This search looks for the strain along [001] under uniaxial stress that brings the volume per atom of PbSe (rock salt) to 27.97 Å³ within 0.04 Å³. All runs use PBEsol in ABINIT. Only the settings -3, -2, -1 and 0 % were available for the runs.

A first run is made at 0 % and gives 28.44 Å³.

It is known that stretching a crystal usually gives it more volume. With the current value too high, this points to −2 %, and the result there is 27.95 Å³. This is within the tolerance, and the search ends after two runs.